**Share of Sn replaced by Si needed for a given bulk modulus in GeSn (zinc blende)**

The bulk modulus of GeSn (zinc blende) is to be brought to 51 GPa, within 1 GPa, by varying the share of Sn replaced by Si. Each run is a PBE calculation in the unnamed plane-wave code. The accessible settings are limited to 0, 25, 50, 75 and 100 %.

The first run, at 75 %, gives 64 GPa. This is too high, and one run does not show which way to go. A second run at 100 % gives 74 GPa. Drawing a straight line through the last two results puts the target near 42 %. The run at 50 %, the nearest setting, gives 57 GPa. A straight line through the last two runs reaches the target at about 32 %. The nearest available setting is 25 %, which gives 51 GPa. The result is close enough to 51 GPa, and the search is complete after four runs.